Among 14 films that contain gallium, one with an ionisation energy of 4.5 eV, within 0.1 eV, is sought. The ionisation energy is calculated for one candidate at a time at the r2SCAN level with GPAW. All calculations were carried out on structures previously relaxed with PBE.

For each candidate, the band gap obtained in earlier calculations is summarised in the table below.

```
candidate,crystal structure,film,band gap (eV)
Al2GaBiO6(0001),–,"9 Å, Bi at the surface",4.101
AlGaO3(0001),–,"9 Å, Ga at the surface",4.159
AlGa5As6(010),Cm,12.2 Å,1.280
Al2Ga2InAs5(010),Cm,8.2 Å,1.466
Ga4SbAs2P(010),Cm,8.2 Å,1.282
Ga3BiAs2(100),I-4m2,8.5 Å,0.498
AlGaSbAs(010),Cm,4.2 Å,1.914
AlGa2In3As3P3(10-10),P31m,12.3 Å,1.388
GaInAsN(11-20),P3m1,7.6 Å,0.770
AlGa2N3(010),Imm2,19.1 Å,2.515
Al2GaAsP2(11-20),P3m1,3.9 Å,2.369
Al2GaAs3(100),Imm2,10.2 Å,1.144
Ga5Sb2As3(110),–,"10 Å, Sb at the surface",0.641
LiGaAsI(11-20),R3m,12.4 Å,1.371
```

For films that contain gallium, it is known from earlier results that the ionisation energy is mostly higher where the band gap is larger. This relation is applied when candidates are chosen.

Al2GaBiO6(0001) is calculated first and gives 4.8 eV. A smaller band gap is sought next because the value is too high, and AlGa2N3(010), with a band gap of 2.515 eV, gives 6.1 eV. The value obtained for AlGa2N3(010) does not follow the expected trend, suggesting that factors other than band gap play a role. Further candidates are calculated. As the result is too high, Ga3BiAs2(100) is calculated next, its band gap of 0.498 eV being smaller. It yields 4.5 eV. This crystal is therefore the one sought, and the search was ended after three runs.